Adjusting the share of Ga replaced by Al to bring GaSb (zinc blende) to a target transverse speed of sound

Aim: find the share of Ga replaced by Al at which GaSb (zinc blende) has a transverse speed of sound of 2.59 km/s (tolerance 0.01 km/s). Method: PET-OMat-S, run in UPET. We are restricted to 0, 25, 50, 75 and 100 %. Any other setting cannot be run.

Run 1, at 25 %, gives 2.46 km/s.

Since the value is too low and one run cannot show the trend, a run at 75 % follows. It gives 2.58 km/s. This is close enough to 2.59 km/s, so the search ends here, after two runs.